**Finding the biaxial strain in the (0001) plane at which SiC (P3m1) reaches a target density**

Using PBE in Quantum ESPRESSO 7.5, we search for the biaxial strain in the (0001) plane at which the density of SiC (P3m1) equals 3.125 g/cm³ to within 0.020 g/cm³. In answering this, we are restricted to the settings at which a run can be made, namely -1.5, 0, +1.5 and +3 %.

The first run, at 0 %, gives 3.175 g/cm³. So far the result is too high. Physics tells us that stretching a crystal usually lowers its density, and following that hint we move to +1.5 %, where the value comes out at 3.091 g/cm³. The search ends without a setting that hits the target. The results for the neighbouring settings 0 % and +1.5 % bracket 3.125 g/cm³, but neither lies within the tolerance. Interpolating linearly between them, the target would be reached at about +0.9 %, while the closest actual result is that of +1.5 %, 3.091 g/cm³.